## Screening crystals of four elements for a target formation energy

Target: a formation energy of -1.942 eV/atom, within 0.100 eV/atom, among 12 crystals of four elements. Each candidate is calculated in turn using PBEsol in VASP 6.6.1. Earlier calculations give the following volume per atom for each candidate.

| candidate | volume per atom (Å³) |
|---|---|
| HfCuPbO4 (I4mm) | 13.1 |
| LiIn3Sb2Te2 (P-4m2) | 33.5 |
| Nb4Ru2CN (P-3m1) | 13.4 |
| SiSnPb2P4 (I-4) | 23.8 |
| CaMgSi2P4 (I-4) | 20.5 |
| CaNbVO6 (Cm) | 12.8 |
| Ga2In2AsP3 (Cm) | 23.3 |
| Cs2PdPt2S4 (C2/m) | 26.3 |
| LiAlSi2O6 (C2/c) | 9.8 |
| HfTi2Nb3N6 (C2/m) | 10.3 |
| TaCrWN3 (P3m1) | 9.6 |
| NbMn2NiO6 (R3) | 10.3 |

The choice is guided by earlier results for crystals of four elements: where the volume per atom is larger, the formation energy is mostly higher too.

1. First comes CaNbVO6. Its formation energy is -2.808 eV/atom.
2. The last result is too low, so a crystal with a larger volume per atom comes next: CaMgSi2P4, at 20.5 Å³. It gives -0.510 eV/atom.
3. Drawing a straight line through the last two points gives a volume per atom of roughly 15.7 Å³. Nearest among the rest is Nb4Ru2CN (13.4 Å³), yielding -0.517 eV/atom.
4. Too high, so the search moves to a smaller volume per atom and takes HfCuPbO4, with 13.1 Å³. The result is -1.943 eV/atom.

Close enough to -1.942 eV/atom, so this crystal is the one looked for.